Among 9 crystals that contain nitrogen, we want one whose density is 4.625 g/cm³, within 0.200 g/cm³. The density is calculated for each candidate in turn, with r2SCAN in VASP.

The table gives the mean atomic mass of each candidate, which is known in advance.

\begin{tabular}{lrr}
\hline
candidate & structure & mean atomic mass (u) \\
\hline
Sc3GaN4 & C2/m & 32.6 \\
Ba2VSbN4 & P4mm & 62.9 \\
AgNO3 & R3m & 34.0 \\
Hf2ZnIN3 & P4/mmm & 84.5 \\
AlIn5N6 & R3 & 57.1 \\
Ta3C2N & R32 & 96.8 \\
TaNb3N4 & C2/c & 64.5 \\
Ga6As4PN & Pm & 63.6 \\
Sc3InB2N6 & C2 & 29.6 \\
\hline
\end{tabular}

Earlier results for crystals that contain nitrogen show that a higher mean atomic mass mostly goes with a higher density. We use that to guide the choice.

For the first candidate, Ta3C2N, the density is 14.266 g/cm³. The result is above target, so a lower mean atomic mass is called for. Sc3InB2N6 has 29.6 u and comes out at 3.901 g/cm³. Linear estimate from the last two results: a mean atomic mass of about 34.3 u. Among the candidates left, AgNO3 is closest (34.0 u) and gives 4.646 g/cm³. This crystal fits the requirement, which wraps up the search after three runs.